The task is to find, among 10 crystals that contain lead, a crystal whose band gap lies within 0.1 eV of 2.0 eV. Candidates are calculated one after the other with LAK in VASP. Values of the mean nearest-neighbour distance for all candidates come from earlier calculations and are shown here.

| candidate | mean nearest-neighbour distance (Å) |
|---|---|
| SnPb4Se5 (I4/mmm) | 3.1122 |
| HfPbSO2 (P4/mmm) | 2.3430 |
| Zr2HfPb3O9 (P3m1) | 2.1249 |
| ZrTiPb2O6 (P4mm) | 2.0714 |
| CaTi2PbO6 (P4/mmm) | 2.1124 |
| BaNaRePbO6 (F-43m) | 2.1407 |
| BaTi2PbO6 (P4/mmm) | 2.1582 |
| SrTi2PbO6 (P4/mmm) | 2.1363 |
| Be2PbP2 (P-3m1) | 2.4173 |
| ZrTi2Pb3O9 (Pmm2) | 2.0315 |

Since earlier results for crystals that contain lead show that those with a larger mean nearest-neighbour distance mostly have a smaller band gap, the mean nearest-neighbour distance of each candidate offered a guide to where its band gap would lie. The search starts with ZrTiPb2O6, which gives a band gap of 2.3 eV. With the value too high, a candidate with a larger mean nearest-neighbour distance follows. BaTi2PbO6, whose mean nearest-neighbour distance is 2.1582 Å, gives 2.3 eV. This is too high, so a crystal with a larger mean nearest-neighbour distance is next: HfPbSO2, whose mean nearest-neighbour distance is 2.3430 Å. It gives 2.1 eV. The search ends here, as this crystal is the one that was looked for.